For AlB3N4 (Imm2), the pressure is sought at which the volume per atom equals 9.3 Å³ to within 0.1 Å³. Each run uses PBE+D3(BJ) in VASP. The available settings are limited to 0, 2, 4, 6 and 8 GPa.

A first calculation at 6 GPa gives 9.1 Å³. The value so far is too low. Since pressure lowers the volume per atom, the next setting is 4 GPa, which gives 9.4 Å³. This meets the target of 9.3 Å³ within the tolerance, and no further runs are needed. By interpolation, the setting for exactly 9.3 Å³ is about 4.67 GPa.